## A target volume per atom among crystals with the cubic perovskite structure

The search asks which of 11 crystals with the cubic perovskite structure has a volume per atom of 35.505 Å³, within 0.900 Å³. The volume per atom is calculated with PET-MAD-S 1.6+D3(BJ) in UPET 0.3.1, one candidate at a time.

Each candidate's mean atomic mass was already known, and these values are collected below.

```
candidate	mean atomic mass (u)
SrHfO3	62.8
RbCaF3	36.5
RbMgF3	33.4
RbCdF3	51.0
KNbO3	36.0
SrSnO3	50.9
CsPbI3	144.2
BaSnO3	60.8
CsPbCl3	89.3
CsCaCl3	55.9
NaMgF3	20.9
```

Since earlier results for crystals with the cubic perovskite structure show that those with a higher mean atomic mass mostly also have a larger volume per atom, the mean atomic mass served as a guide in choosing the next candidate.

The search starts with CsCaCl3, whose volume per atom comes out at 31.013 Å³. Being below the target, this calls for a higher mean atomic mass. The next candidate is therefore SrHfO3, whose mean atomic mass of 62.8 u leads to 13.834 Å³. With SrHfO3, the result moved the wrong way despite the rule of thumb, so other factors besides the mean atomic mass play a part. The search is continued. To bring the value up, the search turns to CsPbI3, which has a higher mean atomic mass of 144.2 u. Its result is 50.000 Å³. The result is too high. A crystal with a lower mean atomic mass is chosen next, namely CsPbCl3, with 89.3 u, and the calculation gives 35.946 Å³. This crystal is therefore the one the search was looking for, found after four runs.